The question here is which strain along [1-100] under uniaxial stress sets the volume per atom of AlB5N6 (P-62m) to 9.47 Å³, within 0.01 Å³, and we answer it with PET-MAD-S 1.6+D3(BJ) calculations in UPET. Calculations are possible at -1.5, 0, +1.5 and +3 % and at no intermediate or further settings.

At 0 %, the first run yields 9.56 Å³. The current result is too high. It is known that stretching a crystal usually gives it more volume. The search accordingly steps to −1.5 %, where the value becomes 9.47 Å³. The value falls within the tolerance, and the search concludes here.